Goal for Ag (fcc): find the strain along [110] under uniaxial stress that gives a density of 10.580 g/cm³, to within 0.008 g/cm³. Runs are done in SIESTA at the PBEsol level. We can set up runs at -3, -1.5, 0, +1.5 and +3 % and at no other setting.

At 0 % the result is 10.614 g/cm³. So far the value is too high. Known from physics: stretching a crystal usually lowers its density. Next run uses +3 % and gives 10.563 g/cm³. On a linear estimate the target lies at about +2.0 %. The closest setting that can be run is +1.5 %: 10.582 g/cm³. This meets the target of 10.580 g/cm³. Search ends.